The goal is an electron affinity of 4.2 eV, within 0.1 eV. We test 11 films with (11-20) faces one by one, using LAK in VASP. The structures come from an earlier relaxation with PBEsol.

The table lists the band gap of each candidate, taken from earlier calculations.

| candidate | crystal structure | film | band gap (eV) |
|---|---|---|---|
| BiSb(11-20) | R3m | 8.9 Å | 0.21 |
| AlSb(11-20) | – | 11 Å, Sb at the surface | 1.51 |
| BeSiP2(11-20) | – | 11 Å, P at the surface | 0.55 |
| Pb2SeS(11-20) | R-3m | 8.5 Å | 1.61 |
| ScCuS2(11-20) | P3m1 | 9.3 Å | 1.38 |
| AlN(11-20) | wurtzite | 9.3 Å | 3.55 |
| SiGe3(11-20) | P3m1 | 11.9 Å, H-capped | 1.45 |
| Ga3SbAs2(11-20) | P3m1 | 8.3 Å | 1.19 |
| Al2SbP(11-20) | P3m1 | 8.2 Å | 1.66 |
| Cs2BrCl(11-20) | R-3m | 10.0 Å | 4.55 |
| Al5Sb3As2(11-20) | – | 11 Å, As at the surface | 1.71 |

The choice follows a trend from earlier results for films with (11-20) faces: where the band gap is larger, the electron affinity is mostly smaller.

The search begins with AlN(11-20), which gives 2.6 eV. Since the value is too low, we try SiGe3(11-20). Its band gap of 1.45 eV is smaller. The result is 3.2 eV. Below the target, the search moves to a smaller band gap and takes BiSb(11-20) (0.21 eV). This gives 4.1 eV. This is the crystal sought. In total, three runs were made.